# Screening crystals of four elements by band gap

Which of 17 crystals of four elements has a band gap of 1.486 eV, within 0.200 eV? The band gap is calculated with HSE06 in VASP for one candidate at a time. The crystal structures had been relaxed with PBEsol before these calculations.

Listed below is the mean atomic mass of every candidate, which is known in advance.

| candidate | structure | mean atomic mass (u) |
|---|---|---|
| Mg2SiGeO6 | R3 | 24.5 |
| Mg2HfGeO6 | Cm | 39.6 |
| La2ScAlO6 | R-3 | 44.6 |
| YSc8GaN10 | P2/m | 32.9 |
| TiPbSO2 | Pmm2 | 63.8 |
| NaLiAg6I8 | F-43m | 105.8 |
| Zn2CdBr4F2 | I4/mmm | 66.8 |
| Ca2ScTaO6 | Pmm2 | 40.2 |
| AlGa3In2Sb6 | P31m | 99.7 |
| Cs2Al2Sb2O7 | P-3m1 | 51.9 |
| YSc2Al3N6 | P2/m | 28.7 |
| BaNa2CdSb2 | Pmc2_1 | 89.9 |
| ScCN2F | Cmcm | 20.8 |
| Zn4Te2SeS | P3m1 | 78.5 |
| YSc3Al2N6 | C2/m | 30.1 |
| ZrTiSi2O8 | P1 | 26.9 |
| CaHf2ZnO6 | P4/mmm | 55.8 |

For crystals of four elements, earlier results indicate that the band gap is mostly smaller where the mean atomic mass is higher. The search uses this as a guide. The first candidate is Mg2SiGeO6, and its band gap comes out as 6.531 eV. Next, because the value is too high, comes BaNa2CdSb2, whose mean atomic mass of 89.9 u is higher. Its result is 0.680 eV. A straight line through the last two results puts the target at a mean atomic mass of about 80.9 u. Of those left, Zn4Te2SeS comes nearest (78.5 u), and it gives 1.469 eV. Since this is within the tolerance of the target value, this crystal is the one that was looked for, found after three runs.